Screening of crystals that contain boron for a given effective hole mass

Which of 9 crystals that contain boron has an effective hole mass of 1.7 mₑ, within 0.1 mₑ? Candidates are run in turn with PBE in VASP. Starting point: band gap per candidate, from earlier calculations.

| candidate | band gap (eV) |
|---|---|
| AlB2PN2 (I-4m2) | 1.068 |
| B4SbAsP2 (Cm) | 0.596 |
| GaInBP3 (Cm) | 0.309 |
| Al4Ga3BN8 (Pm) | 3.028 |
| Sc3BN4 (Cmc2_1) | 0.798 |
| BaB2C6 (Amm2) | 0.359 |
| LaSc2BO6 (R32) | 3.401 |
| Ga2In3BN6 (Cm) | 0.393 |
| AlBAs2 (R3m) | 0.442 |

Earlier results for crystals that contain boron show that those with a larger band gap mostly have a larger effective hole mass. This guides the choice of candidates.

First candidate: Sc3BN4. Calculated effective hole mass: 1.1 mₑ.

This is too low, so a crystal with a larger band gap is next: Al4Ga3BN8, with 3.028 eV. It gives 0.7 mₑ.

Contrary to the guiding rule, Al4Ga3BN8 is further from the target. Other factors besides band gap are involved, and the search goes on. Since the result is below target, LaSc2BO6 is chosen for its larger band gap of 3.401 eV. It gives 1.7 mₑ.

This crystal meets the target, and no further candidates need to be checked.